### Screening of films with (001) faces that contain oxygen for a given electron affinity

From a set of 8 films with (001) faces that contain oxygen, a crystal with an electron affinity of 2.909 eV, within 0.100 eV, is to be found. For this, TPSS calculations in VASP 6.6.1 are carried out on one candidate after another. The geometries were not optimized with the present method. They had been relaxed with r2SCAN in advance. For each candidate, the band gap has already been calculated. The values are as follows.

| candidate | crystal structure | film | band gap (eV) |
|---|---|---|---|
| BeO(001) | P4_2/mnm | 10.8 Å | 5.7 |
| SiO2(001) | C2/c | 3.4 Å | 5.1 |
| NaSbO2(001) | C2/c | 6.6 Å | 1.8 |
| TaNO(001) | P2_1/c | 5.2 Å | 2.0 |
| SrZrO3(001) | Pnma | 8.6 Å | 3.7 |
| HfO2(001) | rutile | 8.0 Å | 3.5 |
| CsReO4(001) | I4_1/amd | 7.3 Å | 4.5 |
| HfSnO4(001) | P2_1/m | 13.6 Å | 2.4 |

Earlier results show a trend for films with (001) faces that contain oxygen: those with a larger band gap mostly have a smaller electron affinity. Candidates are chosen with this in mind.

The first calculation concerns HfO2(001). Its electron affinity comes out at 1.698 eV. This is below the target, so a crystal with a smaller band gap is taken next. The choice is NaSbO2(001), whose band gap is 1.8 eV, and it gives 2.972 eV. This crystal is therefore the one sought, and the search ends here.